# Target volume per atom in crystals that contain zinc: candidate search

Which of 12 crystals that contain zinc has a volume per atom of 11.639 Å³, within 0.500 Å³? The volume per atom is calculated with PET-OMat-S in UPET for one candidate at a time. For each candidate the mean atomic mass is known in advance:

```
candidate           structure  mean atomic mass (u)
Zn2HgSn3P6              P-4m2                  72.8
Zn3SeS2                  Imm2                  56.5
ZnCd2HgS4                  Pm                  77.4
ZnCuAgSnSe4                P1                  83.9
ZnGeN2                   P3m1                  41.5
ZnAgH3       cubic perovskite                  35.3
Ta2ZnGe                  Pmmm                 125.0
Mg2ZnCdS4                  Pm                  44.3
MgZn3O4                  P3m1                  35.6
Zn2HgAsP                 P4mm                  87.4
Zn2CdNi                P4/mmm                  75.5
ZnIn2S4                 P-42m                  60.5
```

Guide for the choice: in earlier results on crystals that contain zinc, those with a higher mean atomic mass mostly had a larger volume per atom.

The first candidate is ZnCd2HgS4, with a volume per atom of 24.756 Å³. A candidate with a lower mean atomic mass should bring the value down. The next one is ZnAgH3, whose mean atomic mass is 35.3 u, and it gives 9.723 Å³. By a linear estimate from the last two results, the target lies at about 40.7 u in mean atomic mass. Next is ZnGeN2 (41.5 u): 11.959 Å³. This is the crystal that was sought. The search ends.